For MoSiC2 (P3m1), I look for the biaxial strain in the (0001) plane at which the volume per atom comes to 11.55 Å³, within 0.02 Å³, using PET-OMat-S in UPET 0.3.1. I can run the calculations at -1.5, -0.75, 0, +0.75 and +1.5 % and at no other settings.

At 0 %, the first run comes out at 11.59 Å³. The value so far is too high. Since stretching a crystal usually gives it more volume, I move to -1.5 %, which gives 11.35 Å³.

The target sits between what -1.5 % and 0 % give. I run -0.75 %, between them, which gives 11.47 Å³. Although 11.55 Å³ falls between the results for the neighbouring settings -0.75 % and 0 %, neither of them comes within the tolerance, so the search ends without a match. Of the two, 0 % comes closest with 11.59 Å³, and interpolating linearly between them puts the target near -0.25 %.